On the choice of biaxial strain in the (001) plane for a given in-plane stress of PdSe (P4_2/m)

This search seeks the biaxial strain in the (001) plane for which PdSe (P4_2/m) has an in-plane stress of 1.7 GPa, with a tolerance of 0.4 GPa. Each run is a PBE calculation performed in VASP. Calculations are available only at the following settings: -3, -1.5, +1.5 and +3 %.

The initial setting is -3 %. This gives -4.1 GPa. So far the value is too low. It is known that more stretching needs more tensile stress. The search therefore moves to -1.5 %, and the result is -2.0 GPa. Drawing a straight line through the two most recent points, one expects the target at roughly +1.1 %. The run at +1.5 %, the nearest available setting, gives 1.8 GPa. The result lies within the tolerance, so the search is concluded.